### Searching crystals of space group Fmmm for a target mean nearest-neighbour distance

This search goes through 12 crystals of space group Fmmm looking for a mean nearest-neighbour distance of 2.87 Å within 0.03 Å. The mean nearest-neighbour distance of each candidate comes from a separate PBE calculation in GPAW.

We already have the mean atomic mass of all candidates. Here it is:

| candidate | mean atomic mass (u) |
|---|---|
| Ti6TaNbSi8 | 49 |
| Cs2Ni3Se4 | 84 |
| Ca2ZnGe | 55 |
| MnCoB | 42 |
| InTlAsCl | 107 |
| GaAgTeSe | 96 |
| Ta2VSi6 | 65 |
| CsSnPbF5 | 69 |
| VW2Si6 | 65 |
| CoNiB | 43 |
| AlGaCu | 53 |
| Ta2VAl9 | 55 |

Earlier results for crystals of space group Fmmm show that those with a higher mean atomic mass mostly have a larger mean nearest-neighbour distance. This guides which candidate to try next.

Our first calculation is for Ta2VSi6, with a result of 2.63 Å. We need to go up, so we try Cs2Ni3Se4, whose mean atomic mass of 84 u is higher. The calculation gives 2.63 Å. That is too low, so we move to a crystal with a higher mean atomic mass: InTlAsCl, at 107 u. It gives 2.85 Å. That matches 2.87 Å within the tolerance, so this crystal is the one, found after three runs.